This entry searches 12 crystals that contain gallium for a band gap of 2.9 eV. A deviation of 0.1 eV is accepted. Each candidate is calculated in turn with PBE+D3(BJ) in GPAW 26.7.0.

Earlier calculations give the mean nearest-neighbour distance of each candidate. The table lists these values.

| candidate | structure | mean nearest-neighbour distance (Å) |
|---|---|---|
| GaCuI4 | C2/m | 2.8085 |
| Al2GaN3 | P3m1 | 1.9055 |
| Ga7InSe4S4 | Cm | 2.4177 |
| GaIn3Se4 | P1 | 2.5949 |
| Ga2SeS2 | P-3m1 | 2.3332 |
| Ga8SeS7 | P3m1 | 2.3712 |
| Al2Ga2In4Se5S3 | Pm | 2.4634 |
| Ga3InSe4 | P1 | 2.5148 |
| Ga2TeS | P-6m2 | 2.4789 |
| GaP | WC type | 2.5858 |
| GaAlP2 | P-4m2 | 2.3650 |
| GaAs | zinc blende | 2.4689 |

For crystals that contain gallium, the mean nearest-neighbour distance and the band gap tend to move in opposite directions. A larger mean nearest-neighbour distance usually means a smaller band gap. The search uses this pattern.

For GaAs, the first candidate, the band gap is 0.4 eV.

The target is higher. Hence Al2GaN3 is tried, whose mean nearest-neighbour distance is smaller at 1.9055 Å. Its value is 2.9 eV.

This crystal meets the target of 2.9 eV. The search ends here.